# Locating a wanted surface energy among films that contain strontium

Among 15 films that contain strontium, the aim is to find a crystal with a surface energy of 0.380 J/m², within 0.020 J/m². The calculations use PBE in Quantum ESPRESSO 7.5 and treat one candidate at a time.

Values of the mean nearest-neighbour distance for all candidates come from earlier calculations and are shown here.

```
candidate,crystal structure,film,mean nearest-neighbour distance (Å)
Sr2CuBr2O2(100),I4/mmm,10.0 Å,2.39
Sr2TiSnO6(100),I4/m,8.5 Å,2.05
SrCuO2(001),Cmcm,8.0 Å,2.04
Sr4Sb2O(100),I4/mmm,7.5 Å,2.87
Sr2SeS(110),P4/mmm,12.4 Å,3.03
SrAgSeF(100),P4/nmm,6.3 Å,2.52
Sr2CoReO6(100),I4/m,11.2 Å,2.00
BaSrF4(11-20),R-3m,4.3 Å,2.45
SrPd2As2(100),I4/mmm,6.7 Å,2.65
Sr2MgB2O6(100),C2/m,4.0 Å,1.66
SrHfRu2Ge2(100),Pmn2_1,4.4 Å,2.55
SrO(001),rock salt,10.4 Å,2.51
Ba3SrBi2(100),Immm,8.0 Å,3.60
SrCaBr4(11-20),R-3m,5.2 Å,2.93
SrHfZn2(110),P4/mmm,9.8 Å,2.90
```

Since earlier results for films that contain strontium show that those with a larger mean nearest-neighbour distance mostly have a lower surface energy, the mean nearest-neighbour distance of each candidate offered a guide to where its surface energy would lie.

The search starts with Sr2CuBr2O2(100), which gives a surface energy of 0.818 J/m².

The result lies above the target. The next candidate therefore has a larger mean nearest-neighbour distance: Sr2SeS(110), at 3.03 Å, which gives 0.347 J/m².

According to a straight line through the last two results, a mean nearest-neighbour distance of about 2.99 Å should meet the target. The closest of the remaining crystals is SrCaBr4(11-20), with 2.93 Å, which gives 0.119 J/m².

The result for SrCaBr4(11-20) moved away from the target, against the rule of thumb, so the mean nearest-neighbour distance is not all that counts. The search continues. With the value too low, a candidate with a smaller mean nearest-neighbour distance follows. BaSrF4(11-20), whose mean nearest-neighbour distance is 2.45 Å, gives 0.373 J/m².

This crystal is the one that was looked for, and the search ends after four runs.